Using VASP with PBEsol, we looked for the strain along [11-20] under uniaxial stress at which BN (wurtzite) attains a mean nearest-neighbour distance of 1.552 Å, accepting results within 0.001 Å. Runs are available at -3, -2, -1 and 0 % and at no other settings.

Our first calculation was done at 0 %. It yields 1.560 Å. The value so far is too high. Since stretching a crystal usually moves its atoms apart, the next run moved to -1 %, which gave 1.552 Å. This meets the target of 1.552 Å within the tolerance, which concludes the search.